# Finding the strain along [0001] under uniaxial stress that sets the density of Ti (P6/mmm)

This search looks for the strain along [0001] under uniaxial stress at which the density of Ti (P6/mmm) comes to 4.733 g/cm³, within 0.004 g/cm³. Each run uses optB88-vdW in VASP. Only the values -1.5, -0.75, 0, +0.75 and +1.5 % can be sampled in the calculations.

The starting point is +0.75 %. It gives 4.713 g/cm³. The value so far is too low. We know that stretching a crystal usually lowers its density. The next run therefore used 0 %. It gave 4.734 g/cm³. This value is close enough to the target. The search is complete after two runs.